Calculations with SevenNet-0 in SevenNet were run one candidate at a time to find which of 9 crystals that contain rubidium had a volume per atom of 26.5 Å³, within 1.0 Å³. The following table lists the mean atomic mass, already known for each candidate.

| candidate | mean atomic mass (u) |
|---|---|
| RbReO4 (I4_1/a) | 55.9 |
| RbFe2As2 (I4/mmm) | 69.4 |
| RbTlSnF6 (P3m1) | 58.1 |
| RbCdCl3 (cubic perovskite) | 60.8 |
| Rb3ScI6 (Fm-3m) | 106.3 |
| RbTe2O6 (Fd-3m) | 48.5 |
| Rb3Bi (Fm-3m) | 116.3 |
| RbNaHI (P4mm) | 59.1 |
| RbNa2BiI6 (Fm-3m) | 110.2 |

Among crystals that contain rubidium, earlier results indicated that the volume per atom was mostly larger where the mean atomic mass was higher. The search was guided by this. We started with RbReO4, which gave 20.1 Å³. Because the last result was too low, RbFe2As2, with a higher mean atomic mass of 69.4 u, was calculated next and gave 21.0 Å³. That was too low, so a crystal with a higher mean atomic mass came next: Rb3ScI6, whose mean atomic mass was 106.3 u. It gave 52.2 Å³. After three runs, the search was stopped. The results and the search rule placed the mean atomic mass of the wanted crystal between 69.4 u and 106.3 u, and no remaining candidate had a value there. Of the crystals computed, RbFe2As2 came closest, with 21.0 Å³ against the target of 26.5 Å³.